Which of 14 crystals of space group P3m1 has a Debye temperature of 182.3 K, within 10.0 K? We calculate the Debye temperature for one candidate at a time with SevenNet-0 in SevenNet. From earlier calculations, we have the following values of mean nearest-neighbour distance for the candidates.

```
candidate   mean nearest-neighbour distance (Å)
B6Sb5As                                   2.227
GaAlN2                                    1.924
AlGaInAs3                                 2.511
InNi2AuBi                                 2.639
Hg6SeS5                                   2.609
Al2GaSb3                                  2.694
MgZnO2                                    1.998
AlIn2Sb2As                                2.704
CoNiPt                                    2.516
ZrHfSnSe6                                 2.793
CoNiCu                                    2.497
Zr4Hf2CN5                                 2.288
Mg6TeSeS4                                 2.509
CuAgCl2                                   2.390
```

Earlier work on crystals of space group P3m1 suggests a helpful rule for them: where the mean nearest-neighbour distance is larger, the Debye temperature is mostly lower. This guides the choice.

We begin with Zr4Hf2CN5, whose Debye temperature comes out as 494.0 K.

Too high, so a larger mean nearest-neighbour distance is called for. The next choice is ZrHfSnSe6, at 2.793 Å, and it yields 179.5 K.

This crystal fits the target of 182.3 K, which ends the search.